The task is to identify, among 12 crystals of space group C2, a crystal whose band gap equals 2.3 eV within 0.3 eV. Calculations are performed with r2SCAN in the unnamed plane-wave code for one candidate at a time. As a preliminary step, the crystal structures had been relaxed with PBEsol, and these structures were then used unchanged. The candidates are listed below together with their mean atomic mass, which is known beforehand.

| candidate | mean atomic mass (u) |
|---|---|
| Zr3Hf2AlN6 | 61.81 |
| Ge3CO8 | 29.82 |
| AlGaAg2As2I2 | 89.51 |
| Zn5Se2S3 | 58.10 |
| Si3Ge5Sn2 | 68.48 |
| HfTiN2 | 63.59 |
| SiC3O8 | 16.01 |
| Ga9Pb | 83.47 |
| Ge9Pb | 86.09 |
| Ni3Sb2PBr | 75.78 |
| Si3CO8 | 18.69 |
| Si3Ge3N8 | 29.59 |

Earlier results for crystals of space group C2 show that those with a higher mean atomic mass mostly have a smaller band gap, and this guides the choice of the next candidate. The search starts with Zr3Hf2AlN6, whose band gap is calculated to be 0.0 eV. This is too low, so the next candidate should have a lower mean atomic mass. We choose Ge3CO8, whose mean atomic mass is 29.82 u, and obtain 4.1 eV. The result is above the target, so we continue with Zn5Se2S3, a candidate with a higher mean atomic mass (58.10 u), and obtain 2.4 eV. The crystal therefore matches the target within the tolerance and is the one the search was looking for.